Let's find, for KMgF3 (cubic perovskite), the uniaxial strain along z at which the volume per atom is 12.94 Å³, allowing 0.02 Å³ either way. The calculations are done with PBE in the unnamed plane-wave code. The runs available to us cover -3, -2.4, -1.2, -0.6 and 0 %, and nothing in between.

We start at 0 % and get 13.33 Å³. We are too high at this point. The physics helps here: stretching a crystal usually gives it more volume. So we move to -0.6 %, and that gives 13.25 Å³. A linear estimate from the last two runs points to about -2.93 %. Taking the nearest available setting, -3 %, we get 12.93 Å³. That is within the tolerance, so we stop.